### Setting the band gap of LiBr (rock salt) by variation of pressure

Target for this series: a band gap of 5.532 eV for LiBr (rock salt), within 0.004 eV, by adjusting the pressure. Calculations are done with PBEsol in VASP. Only the settings 0, 5, 10, 15 and 20 GPa were available for the calculations.

The first run, at 0 GPa, gave 4.992 eV.

Because the first run was made at the extreme setting and its result was too low, the search can proceed in one direction only. The run at 5 GPa followed and gave 5.514 eV.

The change was in the right direction but insufficient, so the setting was moved further, to 10 GPa. It gave 5.533 eV.

The target is thus met within the tolerance, and the search concludes.

Interpolation between the runs places exactly 5.532 eV near 9.74 GPa.